## A search of crystals that contain zinc for a prescribed shear modulus

For 14 crystals that contain zinc, the shear modulus is not yet known. The crystal that reaches 13 GPa, within 2 GPa, is located by calculating the candidates successively with SevenNet-l3i5 in SevenNet.

The mean nearest-neighbour distance of each candidate, known from earlier calculations, is listed in the table below.

```
candidate	structure	mean nearest-neighbour distance (Å)
ZnHgS2	Cm	2.4383
Zn2Ge2As3P	C2	2.4182
MgZn7Te8	Pm	2.6888
ZnCd2S3	I-4m2	2.4738
ZnCu2GeTe4	Ama2	2.5926
ZrZnO3	R3c	2.0272
Mg5Zn3Cd2Te10	Pm	2.7576
HfZnIn2O6	P-6m2	2.0641
Zn3PbS4	Pm-3m	2.6951
ErZnPb	half-Heusler	2.8770
Zr3HfZn4O12	R3	2.0217
Zn4CdCuO6	Cm	2.0099
MgZn2SnO4	C2/m	2.1370
Mg4ZnO5	I4/m	2.1197
```

Earlier results for crystals that contain zinc show that those with a larger mean nearest-neighbour distance mostly have a lower shear modulus. This guides the choice of candidates.

The first calculation concerns ZnHgS2, and the result is 19 GPa.

The value lies above the target. The search therefore turns to ZnCu2GeTe4, whose mean nearest-neighbour distance of 2.5926 Å is larger, and obtains 14 GPa.

Since this result is within the tolerance, the crystal in question is the one looked for.